### Search over pressure for a target refractive index at 193 nm of Lu2NbVO8 (C2)

The task is to find the pressure at which the refractive index at 193 nm of Lu2NbVO8 (C2) reaches 2.235, within 0.006. This is determined by calculations with PBEsol in VASP. Permitted settings for the runs: 0, 1.5, 3 and 4.5 GPa.

The search starts at 0 GPa, with a result of 2.350. Run 1 was made at an extreme setting. Its result exceeds the target, which leaves the settings on one side as the only candidates. 3 GPa follows and yields 2.252. The last step went in the right direction but not far enough, so the next run is at 4.5 GPa. It gives 2.238. The result is within the tolerance, so no further runs are needed. Total: three runs.